This section describes a search among 9 films that contain zirconium for a minimum direct gap of 1.265 eV (tolerance 0.090 eV). Candidates were calculated sequentially with PBEsol in VASP. The following table lists, for each candidate, the mean nearest-neighbour distance established in earlier calculations.

```
candidate,crystal structure,film,mean nearest-neighbour distance (Å)
Zr2N2O(001),Pnma,12.6 Å,2.1006
ZrSeO(100),P4/nmm,7.3 Å,2.3264
Li2ZrN2(10-11),P-3m1,5.0 Å,2.0529
MgZrSb2(11-20),R-3m,4.0 Å,2.8100
ZrCoBi(110),half-Heusler,8.7 Å,2.5270
Zr3Hf2O10(100),–,"9 Å, Hf at the surface",2.0459
ZrHfO4(100),Cmmm,10.2 Å,2.0142
Sr2ZrTiO6(100),I4/m,5.6 Å,2.0066
BaZrS3(11-20),P3m1,8.9 Å,2.5564
```

Among films that contain zirconium, a larger mean nearest-neighbour distance has in earlier results mostly gone with a smaller minimum direct gap. The selection of candidates was guided accordingly. The calculation for ZrHfO4(100), the first candidate, gives 2.615 eV. This is too high, so a crystal with a larger mean nearest-neighbour distance was chosen next: ZrSeO(100), with a mean nearest-neighbour distance of 2.3264 Å. It gives 1.132 eV. Since the result is too low, a candidate with a smaller mean nearest-neighbour distance was selected, namely Zr2N2O(001) (2.1006 Å), which gives 1.210 eV. The target of 1.265 eV is met by Zr2N2O(001), at 1.210 eV, after three runs in total.